The task is to find which of 13 crystals of space group Fmmm reaches a formation energy of -0.3844 eV/atom ±0.0200 eV/atom. Candidates are run one by one with PBE in Quantum ESPRESSO. Each candidate's mean atomic mass is known in advance:

| candidate | mean atomic mass (u) |
|---|---|
| NbW2 | 154 |
| W3Mo2 | 149 |
| TaMo4 | 113 |
| Ca2CdGe | 66 |
| CaCo2CO | 37 |
| TiW6 | 164 |
| TaNb2 | 122 |
| TaNb4 | 111 |
| Ca2InGe | 67 |
| ZrMoSi | 72 |
| NbW6 | 171 |
| VMo4 | 87 |
| NbMo4 | 95 |

Among crystals of space group Fmmm, those with a higher mean atomic mass have mostly had a higher formation energy in earlier results. That guides which candidate to try.

1. NbMo4 goes first and gives a formation energy of -0.0471 eV/atom.
2. Since the value is too high, the next candidate is CaCo2CO, whose mean atomic mass is lower (37 u). Result: -0.3908 eV/atom.

It matches -0.3844 eV/atom, which ends the search after two runs.